Calculations with MACE-MPA-0, run in MACE, were set up to find the share of Ge replaced by Ti at which the lattice parameter a of GeO2 (P3_121) reached 5.106 Å, give or take 0.030 Å. Only a fixed set of settings was available for the simulations: 0, 33.3, 66.7 and 100 %.

At 66.7 %, the starting point, the result was 5.612 Å. Too high, and with only one point the direction was unknown. A second run at 100 % gave 5.697 Å. That step went the wrong way, so the next run was at 0 %, on the other side. It gave 5.108 Å. That settled it. The result lay within the tolerance, and three runs had been enough.